The task: among 11 crystals of space group P-6m2, find one with a Fermi velocity of 4.464 ×10⁵ m/s, within 0.100 ×10⁵ m/s. Each candidate is calculated in turn with optB88-vdW in VASP. The geometry was not relaxed here. That step used PBEsol beforehand.

The mean atomic mass of each candidate is already known:

```json
[
  {"candidate": "TiMoN2", "mean atomic mass (u)": 43.0},
  {"candidate": "Cu3Pt", "mean atomic mass (u)": 96.4},
  {"candidate": "InCuPd2", "mean atomic mass (u)": 97.8},
  {"candidate": "ZrWC2", "mean atomic mass (u)": 74.8},
  {"candidate": "CoCu3", "mean atomic mass (u)": 62.4},
  {"candidate": "CuPd2Bi", "mean atomic mass (u)": 121.3},
  {"candidate": "Cu3Ru", "mean atomic mass (u)": 72.9},
  {"candidate": "AlInP2", "mean atomic mass (u)": 50.9},
  {"candidate": "CuPd2Sb", "mean atomic mass (u)": 99.5},
  {"candidate": "CuPd2Sn", "mean atomic mass (u)": 98.8},
  {"candidate": "NiCu3", "mean atomic mass (u)": 62.3}
]
```

We can use a trend here. Earlier results for crystals of space group P-6m2 show that the Fermi velocity is mostly higher where the mean atomic mass is higher. This points to the next candidate.

1. For TiMoN2, the first candidate, the calculation gives 2.067 ×10⁵ m/s.
2. The value is below the target. Next is Cu3Ru, with a higher mean atomic mass of 72.9 u. It gives 4.602 ×10⁵ m/s.
3. Too high. We move to a lower mean atomic mass and pick CoCu3 (62.4 u). The result is 4.458 ×10⁵ m/s.

That is close enough to 4.464 ×10⁵ m/s. The search ends after three runs.